Which of 9 crystals of three elements has a bulk modulus of 245.6 GPa, within 10.0 GPa? The candidates are calculated one by one with MACE-MPA-0 in MACE. The volume per atom of each candidate is known from earlier calculations and is listed below.

| candidate | volume per atom (Å³) |
|---|---|
| TaNbRe2 (C2/m) | 16.28 |
| Zn4CdS5 (R3m) | 21.33 |
| Ni2PdSi3 (P4mm) | 12.42 |
| MnAl2B6 (C2/m) | 8.06 |
| Al2CoCu2 (Imm2) | 12.67 |
| MgCdSe2 (I-42d) | 28.58 |
| SnPb2Se3 (P-3m1) | 29.35 |
| Co2Ni3O5 (R-3m) | 9.85 |
| CoRe6Mo (P-6m2) | 14.58 |

Among crystals of three elements, a larger volume per atom has mostly gone with a lower bulk modulus in earlier results, and the search makes use of this.

The first crystal calculated is Ni2PdSi3, with the result 155.4 GPa. As the value falls short of the target, the next candidate is chosen with a smaller volume per atom. This is MnAl2B6 (8.06 Å³), which yields 246.4 GPa. This crystal is the one looked for, and no further candidates need to be examined.